Which biaxial strain in its plane gives AlGaTe2 (single layer) a minimum direct gap of 2.031 eV, within 0.020 eV? To find out, we calculate the minimum direct gap with PBE in FLEUR MaX-R8.1 at several settings. Before these calculations, the structures were relaxed with a different method, PBEsol. We can carry out runs at -1.6, -0.8, 0, +0.8 and +1.6 % and at no other settings.

The search opens with a run at 0 %, which gives 2.275 eV.
The value is too high, but from one run we cannot tell the direction. So we try +1.6 %, which gives 2.032 eV.
The search is finished, since this value is close enough to 2.031 eV. It took two runs.